The task is to find the share of Na replaced by Cs at which the longitudinal speed of sound of NaCl (rock salt) reaches 3.164 km/s, within 0.200 km/s, using PBEsol calculations in Quantum ESPRESSO 7.5. Only the settings 0, 25, 75 and 100 % were available for the runs.

The first run, at 25 %, gives 3.656 km/s. Since the value is above the target and a single run gives no direction, a second run follows at 75 %, giving 2.870 km/s. None of the settings meets the tolerance. The results for 25 % and 75 %, which are neighbours, lie on either side of 3.164 km/s. Closest is 75 % with 2.870 km/s, and linear interpolation between the two places the target near 56 %.